For BiSbTe2Se (single layer), the biaxial strain in its plane is varied until the film height equals 7.129 Å within 0.010 Å. All runs use PBEsol in CP2K 2026.2. Only the settings 0, +1, +2 and +4 % can be used for runs.

First, 0 % is tried, giving 7.207 Å.

The result from the first run, made at one end of the settings, is too high. The search is thus confined to one side, and +1 % follows. The value obtained is 7.133 Å.

This is within the tolerance of the target, and the search ends.